### Target effective hole mass in crystals that contain boron

Goal: find one of 15 crystals that contain boron with an effective hole mass of 0.162 mₑ, within 0.040 mₑ. Candidates are calculated one by one with LDA in CP2K.

Earlier calculations provide the minimum direct gap for all candidates, as listed here.

```json
[
  {"candidate": "InB5P3N3 (Amm2)", "minimum direct gap (eV)": 0.300},
  {"candidate": "GaBSbAs (R3m)", "minimum direct gap (eV)": 0.889},
  {"candidate": "InBN2 (P3m1)", "minimum direct gap (eV)": 0.928},
  {"candidate": "BN (R3m)", "minimum direct gap (eV)": 4.578},
  {"candidate": "AlB5N6 (P-62m)", "minimum direct gap (eV)": 3.720},
  {"candidate": "B2Te5 (I4/m)", "minimum direct gap (eV)": 0.965},
  {"candidate": "AlGaB2N4 (P3m1)", "minimum direct gap (eV)": 3.964},
  {"candidate": "B5Sb2P3 (R3m)", "minimum direct gap (eV)": 1.588},
  {"candidate": "AlGa2BAs4 (Cm)", "minimum direct gap (eV)": 0.651},
  {"candidate": "Sc2BN3 (P3m1)", "minimum direct gap (eV)": 2.221},
  {"candidate": "YAlBN3 (P3m1)", "minimum direct gap (eV)": 2.323},
  {"candidate": "Ga3BP4 (R3m)", "minimum direct gap (eV)": 0.799},
  {"candidate": "GaIn2BN4 (Pm)", "minimum direct gap (eV)": 0.810},
  {"candidate": "Al4GaBN6 (Cm)", "minimum direct gap (eV)": 4.177},
  {"candidate": "InB2N3 (P6_3/mcm)", "minimum direct gap (eV)": 2.255}
]
```

In earlier results for crystals that contain boron, the minimum direct gap and the effective hole mass mostly rise together. A larger minimum direct gap points to a larger effective hole mass. This guides the search. The search begins with B2Te5, which gives 0.292 mₑ. The result is above the target. Next is AlGa2BAs4, whose minimum direct gap is smaller, at 0.651 eV. It gives 0.149 mₑ. The search is complete. This is the crystal it was looking for.